Which of 10 crystals that contain tellurium has a volume per atom of 24.941 Å³, within 0.300 Å³, was determined by calculating the volume per atom of the candidates one by one with PBEsol in VASP.

The following table gives the known mean atomic mass for each candidate.

| candidate | mean atomic mass (u) |
|---|---|
| LiScTe2 (R-3m) | 77 |
| Cd4Te3S (Cm) | 108 |
| CdCoTe2 (Cm) | 107 |
| LiSbTe2 (C2) | 96 |
| CdCu2SnTeS3 (Cm) | 73 |
| Ba4GeTe4Se (R3m) | 121 |
| Cd5Te2SeS2 (R3m) | 96 |
| SnPb2TeSe2 (P-3m1) | 136 |
| BiSbTe2Se2 (Cm) | 124 |
| Cd2Hg8TeSeS8 (Pm) | 115 |

Among crystals that contain tellurium, a higher mean atomic mass has been found in earlier results to go mostly with a larger volume per atom, and the selection was guided accordingly.

The search was started with LiSbTe2, giving 27.679 Å³. The value being above the target, the next candidate was LiScTe2, which has a lower mean atomic mass (77 u). It gave 24.983 Å³. The target is met by LiScTe2, with a value of 24.983 Å³, after two runs.